Screening crystals that contain silver for a wanted value of the Debye temperature

The Debye temperature is to be calculated with PBE in VASP 6.6.1, one crystal at a time, until one of 16 crystals that contain silver is found with a value of 224.1 K, within 10.0 K. The following values of volume per atom come from earlier calculations on the candidates.

\begin{tabular}{lrr}
\hline
candidate & structure & volume per atom (Å³) \\
\hline
Al2CuAg & Imm2 & 15.369 \\
ZnAg3 & Cu3Au type & 17.076 \\
Ag4SeS & Amm2 & 23.664 \\
Ag2Cl & CdI2 type & 19.936 \\
In3NiAg & P3m1 & 20.744 \\
LiAgCl2 & Pmn2\_1 & 24.061 \\
Na3Ag2Cl5 & C2/m & 22.591 \\
AgPO3 & Fd-3m & 9.998 \\
AlAgPtIr & P4mm & 15.473 \\
Na4Ag2SbAs & Amm2 & 25.142 \\
LiAgO & P4/mmm & 12.333 \\
TaNbAg2O6 & R3 & 12.519 \\
AgMo3 & Cu3Au type & 15.936 \\
Mg3ScAg4 & Im-3m & 19.169 \\
LiAg3Cl4 & P-43m & 25.866 \\
Ag2F & CdI2 type & 15.459 \\
\hline
\end{tabular}

Earlier results for crystals that contain silver show that those with a larger volume per atom mostly have a lower Debye temperature. This guides the choice of the next candidate. Candidate 1 is Ag2Cl, giving 165.2 K. Because the last result falls short of the target, ZnAg3 is taken next for its smaller volume per atom of 17.076 Å³. Its result is 220.9 K. That is within the tolerance, so this is the crystal the search was meant to find.